At what biaxial strain in the (10-10) plane does the volume per atom of GaBSbP (P3m1) reach 19.41 Å³, within 0.05 Å³? To be settled by PET-MAD-S 1.6 calculations in UPET 0.3.1. Calculations are limited to the settings -1.6, -0.8, 0, +0.8 and +1.6 %.

Run 1, at 0 %, gives 19.16 Å³. The result is too low, and stretching a crystal usually gives it more volume. Moved to +0.8 % accordingly, which gives 19.41 Å³. Inside the tolerance, so search finished. Total: two runs.